This search asks which biaxial strain in the (0001) plane gives Si3N4 (P6_3/m) a band gap of 3.90 eV, within 0.02 eV. The calculations are done with PBE+D3 in CP2K 2026.2. Runs can be done at -1.5, -0.75, 0, +0.75 and +1.5 %, but not at any setting in between or beyond.

A first calculation at +1.5 % yields 4.31 eV. The value from the first run, taken at one end of the settings, is too high. Settings on one side are all that is left to try. Next comes 0 %, giving 4.17 eV. The direction was right, but the step fell short. Continuing to -0.75 % gives 4.04 eV. A linear estimate from the last two runs points to about -1.56 %. We use -1.5 %, the nearest setting we can run, and obtain 3.90 eV. That is close enough to the target of 3.90 eV, so the search ends after four runs.